Among 10 crystals of three elements, we search for one with a mean nearest-neighbour distance of 2.379 Å within 0.020 Å, calculating each candidate separately with MACE-MPA-0 in MACE. The mean atomic mass of each candidate is already known and listed below.

| candidate | mean atomic mass (u) |
|---|---|
| W2MoS9 (Cmmm) | 63 |
| LaLuO3 (cubic perovskite) | 72 |
| Al4InN5 (R-3m) | 29 |
| W2SiGe (Pmm2) | 117 |
| Li2ICl (R-3m) | 44 |
| NaMnF4 (P2_1/c) | 26 |
| Li7AgO4 (P-43m) | 18 |
| Mg5SeS4 (R3m) | 33 |
| Fe2SiGe (P2_1) | 53 |
| NiIrSi4 (R-3m) | 61 |

Here we rely on earlier results for crystals of three elements, in which a higher mean atomic mass mostly goes together with a larger mean nearest-neighbour distance.

To start, we take Fe2SiGe, which gives 2.316 Å. Too low, then. Next is NiIrSi4, whose mean atomic mass of 61 u is higher, and it yields 2.370 Å. The search ends with NiIrSi4 at 2.370 Å, after two runs.